**How the strain along [001] under uniaxial stress must be set to reach the wanted volume per atom in TaWTe8 (P422)**

Which strain along [001] under uniaxial stress gives TaWTe8 (P422) a volume per atom of 29.93 Å³, within 0.02 Å³? Runs with r2SCAN in the unnamed code settle this. The runs are restricted to -1.5, -1, -0.5 and 0 %, and no other settings are available.

Run 1 at 0 %: 30.05 Å³. So far the result is too high, and stretching a crystal usually gives it more volume. This points to -0.5 %, where we obtain 29.94 Å³. That is close enough to the target, so we stop here.